Here I looked for the biaxial strain in the (111) plane that gives SiC (zinc blende) a strain normal to the plane of -1.6 %, allowing a deviation of 0.2 %. All runs used EDIP in LAMMPS. Keep in mind that we can only run the calculations at -3, -1.5, +1.5 and +3 %, so the answer has to be one of those settings.

At -1.5 %, the starting point, the result is 0.7 %.

The current result is too high, and a crystal that is stretched in a plane usually gets thinner across it. Putting those two together, the next setting to try was +3 %. It gave -1.7 %.

This result is within the tolerance, which ends the search.